# Selection from crystals that contain sulfur by volume per atom

Among 10 crystals that contain sulfur, one with a volume per atom of 26.4 Å³ within 0.4 Å³ is searched for. Each candidate is calculated in turn with PBE+D4 using the unnamed plane-wave code. The candidates are listed with their known mean atomic mass.

```
candidate     structure  mean atomic mass (u)
TaS             WC type                   107
ZrS           rock salt                    62
ZnS            wurtzite                    49
PbS           rock salt                   120
WS2            P6_3/mmc                    83
PtS2          CdI2 type                    86
Li2S       antifluorite                    15
PbS                  P1                   120
ZrS2          CdI2 type                    52
EuS           rock salt                    92
```

Among crystals that contain sulfur, a higher mean atomic mass has mostly been found together with a larger volume per atom in earlier calculations, and the search is guided accordingly.

The search starts with ZnS, for which 19.4 Å³ is obtained. The result is too low. TaS, whose mean atomic mass is higher at 107 u, follows and gives 15.2 Å³. The result for TaS moved away from the target, against the rule of thumb, so the mean atomic mass is not all that counts. The search is continued. Since the value is too low, PbS (rock salt) is calculated next for its higher mean atomic mass of 120 u. The result is 26.1 Å³. This matches 26.4 Å³ within the tolerance, so the search is concluded with this crystal.